Tuning the minimum direct gap of Rb2SnBr6 (Fm-3m) by biaxial strain in the (110) plane

This section finds, by r2SCAN calculations in VASP, the biaxial strain in the (110) plane at which the minimum direct gap of Rb2SnBr6 (Fm-3m) comes within 0.004 eV of 1.690 eV. Calculations are available only at -1.5, 0, +1.5 and +3 %.

An initial calculation at 0 % gives 1.678 eV. This is too low. The direction of the dependence is not yet known, so a second run is made at +1.5 %. It gives 1.691 eV. This is within the tolerance of the target, and the search ends.